Calculations with PBE in SIESTA 5.4.2 are carried out on 11 crystals of space group P3m1, one at a time, to find one with a maximum zone-centre phonon frequency without LO shift of 330 cm⁻¹, within 30 cm⁻¹. The table below lists the previously calculated mean nearest-neighbour distance for each of the candidates.

```
candidate	mean nearest-neighbour distance (Å)
Al2PN	2.048
ZnPbTeSe	2.713
B2PN	1.704
Ga2PN	2.103
MgCuNF	1.902
Zn4TeSeS2	2.409
NiPdTeSe	2.644
BaGaSnH	2.249
GaInSb2	2.759
In2PN	2.314
AlCuTe2	2.601
```

Among crystals of space group P3m1, a larger mean nearest-neighbour distance has mostly been found together with a lower maximum zone-centre phonon frequency without LO shift in earlier results, and the search is directed accordingly.

1. Ga2PN is taken as the first candidate. The calculated maximum zone-centre phonon frequency without LO shift is 536 cm⁻¹.
2. Since the result exceeds the target, the next candidate should have a larger mean nearest-neighbour distance. In2PN, at 2.314 Å, is selected and yields 461 cm⁻¹.
3. Fitting a straight line to the last two points gives a mean nearest-neighbour distance of roughly 2.683 Å for the target. Among the candidates left, ZnPbTeSe, with 2.713 Å, is closest. Its result is 210 cm⁻¹.
4. A straight line through the last two results places the target at a mean nearest-neighbour distance of about 2.522 Å. Of the remaining candidates, AlCuTe2 comes closest, at 2.601 Å, and gives 346 cm⁻¹.

This is the crystal that was sought, and the search concludes here.